## Which of the crystals that contain barium meets a formation energy target

Aim: among 13 crystals that contain barium, find one with a formation energy of -3.3466 eV/atom, within 0.0600 eV/atom. Candidates are calculated one by one with AM05 in SIESTA.

Volume per atom of each candidate, from earlier calculations:

```
candidate   structure  volume per atom (Å³)
Ba3Ti2O7         Fmm2                 14.28
BaSrTiNbO6      F-43m                 12.82
Ba2PtH6          Cmce                 14.09
BaCaSn2O6      P4/mmm                 13.82
Ba2TiNbO6      P4/mmm                 13.19
BaSrZrTiO6         Pm                 13.35
BaMgHfTiO6      F-43m                 12.86
BaPbO3           Imma                 16.30
BaTi2PbO6      P4/mmm                 12.41
BaTiO3           P4mm                 12.83
BaSrTi2O6        Amm2                 12.35
BaLaBiCl8          C2                 26.69
KBaI2Br        P4/mmm                 55.15
```

Guide for the search: in crystals that contain barium, earlier results pair a larger volume per atom mostly with a higher formation energy.

For Ba2TiNbO6, calculated first, the result is -3.1490 eV/atom. Since the value is above the target, BaSrTi2O6 follows, with its smaller volume per atom of 12.35 Å³. It gives -3.2924 eV/atom. This crystal is the one sought. Search complete.